Which of 10 crystals that contain silicon has an effective hole mass of 0.456 mₑ, within 0.050 mₑ? We calculate the effective hole mass one candidate at a time with HSE06 in VASP 6.6.1. All structures used here come from a prior relaxation with r2SCAN. The table below lists the minimum direct gap for each candidate, taken from earlier calculations.

```
candidate      structure  minimum direct gap (eV)
BSi2As             I-42d                    0.659
HfSi2GeO8             Pm                    3.715
Si2GeSn3N8            Cm                    2.402
Cu2SiSe3              Cc                    1.426
TiSi2GeO8             Pm                    3.003
Ca3SiO              Imma                    0.629
NbRhSi      half-Heusler                    1.543
ZnCuAgSiS4           I-4                    2.407
ZrSi2GeO8             Pm                    3.201
Si2GeSnO8             Pm                    4.332
```

Earlier results for crystals that contain silicon show that those with a larger minimum direct gap mostly have a larger effective hole mass. We use this to guide the choice.

First up is Si2GeSn3N8, which gives 0.697 mₑ. The last value is too high. A smaller minimum direct gap points to Cu2SiSe3, at 1.426 eV, which gives 0.330 mₑ. Following a straight line through the last two points, we look for a minimum direct gap near 1.761 eV. That leads to NbRhSi (1.543 eV), with a result of 0.437 mₑ. The value is within the tolerance, so the search ends with this crystal after three runs.